Runs at different values of the biaxial strain in the (001) plane were performed with MACE-MPA-0 in MACE in order to bring the mean nearest-neighbour distance of NiCu3 (Pmmm) to 2.502 Å, within 0.006 Å. Runs are possible at -3.6, -2.4, -1.2 and 0 % only, and no other settings were considered.

The search is started at 0 %, which yields 2.532 Å. The last value was found to be too high. This points to the side of -2.4 %, because stretching a crystal usually moves its atoms apart, and a value of 2.489 Å was obtained with that setting. The straight line through the two latest values crosses the target at roughly -1.7 %. Accordingly, -1.2 % is chosen as the nearest available setting, and 2.519 Å is obtained. The target of 2.502 Å lies between the results for -2.4 % and -1.2 %, which are neighbouring settings, but neither result is within the tolerance. The closest is -2.4 %, with 2.489 Å. Linear interpolation between the two results reaches the target at about -1.9 %.